Search among crystals of space group P-6m2 that contain carbon for a specified volume per atom

From a set of 11 crystals of space group P-6m2 that contain carbon, a crystal with a volume per atom of 11.5 Å³ (tolerance 0.3 Å³) is sought. The calculations are carried out with rev-vdW-DF2 in VASP, for one candidate at a time.

The mean atomic mass of each candidate is already known and is listed below.

| candidate | mean atomic mass (u) |
|---|---|
| SiC11 | 13.4 |
| GeC11 | 17.1 |
| SnC | 65.4 |
| PbC11 | 28.3 |
| BeAg2SiC2 | 46.1 |
| SiPbC2 | 64.8 |
| SiPb2C | 113.6 |
| SnC11 | 20.9 |
| BeHg2SiC2 | 77.0 |
| HfSiC2 | 57.6 |
| BeCu2SiC2 | 31.4 |

For crystals of space group P-6m2 that contain carbon, previous results show a tendency for the volume per atom to be larger where the mean atomic mass is higher. This is used to guide the search.

Calculated first, GeC11 gives a volume per atom of 10.4 Å³. With the value too low, SnC11 is chosen next for its higher mean atomic mass of 20.9 u. The calculation returns 11.3 Å³. The deviation from the target is within the tolerance, which identifies this crystal as the one sought.